Finding the biaxial strain in the (110) plane that gives LiCl (rock salt) the wanted minimum direct gap

Here the target is a minimum direct gap of 5.916 eV for LiCl (rock salt), within 0.020 eV, and the quantity we vary is the biaxial strain in the (110) plane. Calculations are done with LDA in FLEUR. The structures used here were not relaxed with the same method: they had been relaxed with r2SCAN beforehand. Keep in mind that calculations are available only at -3, -1.5, 0, +1.5 and +3 %, so the answer has to be one of these settings.

At 0 %, the first calculation yields 6.115 eV. The value is above the target. With only one point we cannot yet tell the direction, so we try −1.5 %, which gives 6.158 eV. We moved away from the target, so the next run is at +3 %, in the opposite direction. It gives 5.725 eV. A linear estimate from the last two points puts the target near +1.0 %. We take the closest setting, +1.5 %, and obtain 5.923 eV. The target is met within the tolerance, and the search is complete.